### Which of the films with (110) faces has the wanted ionisation energy

Which of 16 films with (110) faces has an ionisation energy of 4.0 eV, within 0.2 eV? To find out, I calculated the ionisation energy for one candidate at a time. I used LAK in VASP. The atomic positions and cells were relaxed with r2SCAN beforehand.

We begin with known values. The following table gives the band gap of each candidate from earlier calculations.

| candidate | crystal structure | film | band gap (eV) |
|---|---|---|---|
| LiCl(110) | rock salt | 19.7 Å | 5.827 |
| Ba2YNbO6(110) | Fm-3m | 12.0 Å | 2.681 |
| SrCaTe2(110) | P4/mmm | 19.4 Å | 2.280 |
| SrSe(110) | rock salt | 6.6 Å | 1.473 |
| InSb(110) | zinc blende | 9.2 Å | 1.057 |
| CaC2(110) | I4/mmm | 16.2 Å | 1.937 |
| InAgSe2(110) | I-42d | 8.6 Å | 1.599 |
| AlN(110) | zinc blende | 12.4 Å | 3.252 |
| Li4HN(110) | I4_1/a | 8.5 Å | 2.029 |
| HfSnS4(110) | Imma | 10.3 Å | 1.610 |
| HfSnO4(110) | I4_1md | 7.2 Å | 2.989 |
| ScNiSb(110) | half-Heusler | 12.8 Å | 0.211 |
| AlPO4(110) | C222_1 | 10.2 Å | 5.911 |
| BAs(110) | zinc blende | 16.9 Å | 0.748 |
| NbN(110) | I4_1md | 5.1 Å | 0.292 |
| Ca2AuBi(110) | Heusler | 5.3 Å | 0.236 |

Earlier results for films with (110) faces show a trend. Those with a larger band gap mostly have a higher ionisation energy. We use this to guide the choice. For the first run, I chose SrCaTe2(110). Its calculated ionisation energy is 4.8 eV. Since the value is too high, the search moves to a smaller band gap. The next candidate is SrSe(110), with 1.473 eV. It gives 4.0 eV. This crystal meets the target. No further candidates need to be checked.